For Bi2Te2Se (R-3m), the mean nearest-neighbour distance should come to 3.047 Å, within 0.002 Å. Calculations with PBE+D3(BJ) in VASP determine the biaxial strain in the (0001) plane needed. Calculations are available only at the following settings: -4.5, -3, -1.5 and 0 %.

At −3 %, the result is 3.034 Å.

The value so far is too low. Since stretching a crystal usually moves its atoms apart, the next run moves to −1.5 %, which gives 3.046 Å. The result is close enough to the target of 3.047 Å, and the search stops here.